# Exercise: choosing from crystals of three elements by effective electron mass

The exercise asked which of 10 crystals of three elements had an effective electron mass of 0.69 mₑ, within 0.07 mₑ. The effective electron mass was calculated with r2SCAN in the unnamed plane-wave code, one candidate at a time.

Before the search, we gathered the minimum direct gap of each candidate from earlier calculations:

| candidate | structure | minimum direct gap (eV) |
|---|---|---|
| YB3O6 | Ibam | 5.9 |
| Cs4Au6S5 | P31m | 2.6 |
| ThGeO4 | I4_1/a | 4.9 |
| Ba2Cu2O3 | C2/m | 2.4 |
| Sc2Si2O7 | C2/m | 5.1 |
| K3I2Cl | P-3m1 | 4.5 |
| MgCdSe2 | P-4m2 | 2.0 |
| MgHg2S3 | Imm2 | 0.9 |
| ScAlO3 | P6_3/mmc | 5.1 |
| TiGeO4 | P6_3mc | 4.9 |

Earlier data on crystals of three elements showed a larger minimum direct gap mostly paired with a larger effective electron mass. The next candidate was chosen with this in mind.

For the first candidate, TiGeO4, the calculation gave 4.24 mₑ.

Since the last result was too high, a candidate with a smaller minimum direct gap was taken. For MgHg2S3 (0.9 eV), 0.13 mₑ was obtained.

The value lay below the target, so the search moved to a larger minimum direct gap. For MgCdSe2, with 2.0 eV, the calculation gave 0.17 mₑ.

Since the value was below the target, the search moved to a larger minimum direct gap with Cs4Au6S5, at 2.6 eV, which gave 0.70 mₑ.

With the value inside the tolerance around the target of 0.69 mₑ, this crystal was the answer, found after four runs.